Finding the biaxial strain in the (001) plane that gives Mg6Te5Se (Cmmm) its wanted minimum direct gap

Calculations with SCAN in VASP 6.6.1 tell us at which biaxial strain in the (001) plane the minimum direct gap of Mg6Te5Se (Cmmm) equals 0.908 eV within 0.010 eV. The crystal structures come from an earlier relaxation with r2SCAN. The available runs use 0, +0.8, +1.6 and +2.4 %, and nothing lies in between.

The search begins at 0 %, which gives 1.066 eV. The search starts at the end of the available range, but the value there is too high. As a result, every remaining candidate lies on one side, and +1.6 % comes next. It yields 0.931 eV. Still not far enough, so the search moves further to +2.4 %, which gives 0.876 eV. Since 0.908 eV falls between the results of the adjacent settings +1.6 % and +2.4 %, and both lie outside the tolerance, no setting succeeds. The nearest is +1.6 % with 0.931 eV. A linear estimate puts the target at roughly +1.93 %.

The table lists each of these runs in turn, from first to last.

| strain (%) | minimum direct gap (eV) |
|---|---|
| 0 | 1.066 |
| 1.6 | 0.931 |
| 2.4 | 0.876 |